This search looked for the biaxial strain in its plane at which MoO3 (single layer) had a minimum direct gap of 4.649 eV, within 0.030 eV. All runs used HSE06@PBE in GPAW. The geometries came from an earlier relaxation with r2SCAN. Runs could be carried out only at -2, -1, 0, +1 and +2 %.

Starting at 0 %, the calculation returned 4.399 eV. Because the value was too low and one run could not tell the direction, the next run was placed at −1 %. It gave 4.242 eV. From the last two runs, a linear estimate placed the target near +1.6 %. We used the closest available setting, +2 %, and obtained 4.709 eV. With the target lying between the runs at 0 % and +2 %, the next setting was +1 %. The result was 4.559 eV. No setting met the requirement. The neighbouring settings +1 % and +2 % gave results on either side of 4.649 eV, and both were outside the tolerance. +2 % came closest, at 4.709 eV, and linear interpolation placed the target at roughly +1.6 %.